To find the share of Zn replaced by Mg at which the density of ZnSiN2 (Pna2_1) comes to 3.474 g/cm³ within 0.080 g/cm³, we ran MACE-MPA-0 calculations in MACE 0.3.16. Runs were only possible at 0, 25, 50, 75 and 100 %.

The search began at 50 %. The result was 3.901 g/cm³.

The value was above the target. Since the direction was not yet known, we tried 75 % next and got 3.482 g/cm³. The value was within the tolerance, so we stopped after two runs.